## Searching among crystals that contain zinc for a prescribed minimum optical phonon frequency

The minimum optical phonon frequency is to be calculated, candidate by candidate, for 11 crystals that contain zinc until one matches 98.70 cm⁻¹ within 2.00 cm⁻¹. All runs use HSE06 in VASP 6.6.1.

Below, each candidate is given with its volume per atom from prior calculations.

```
candidate  structure  volume per atom (Å³)
MgZnS2         P-4m2                21.266
ZnTe          P6_422                26.057
ZnSnP2         I-42d                22.747
ZnSiN2          R-3m                 8.503
CsZnSb         P-6m2                36.962
CsZnAs         P-6m2                30.974
HfZnN2          R-3m                11.063
ZnO         wurtzite                12.035
ZnGeN2          R-3m                 9.460
CsZnP          P-6m2                28.649
ZnTe        wurtzite                28.986
```

Among crystals that contain zinc, previous calculations indicate that those with a larger volume per atom tend to have a lower minimum optical phonon frequency. The search uses this trend.

We start with CsZnP, which gives 65.40 cm⁻¹. The value is too low. Next comes HfZnN2, with a smaller volume per atom of 11.063 Å³, giving 67.28 cm⁻¹. Too low: the next candidate needs a smaller volume per atom. ZnSiN2, at 8.503 Å³, yields 114.54 cm⁻¹. A linear estimate from the last two results places the target near a volume per atom of 9.361 Å³. The closest remaining candidate, ZnGeN2 at 9.460 Å³, yields 98.49 cm⁻¹. The search concludes with this crystal, which matches the target.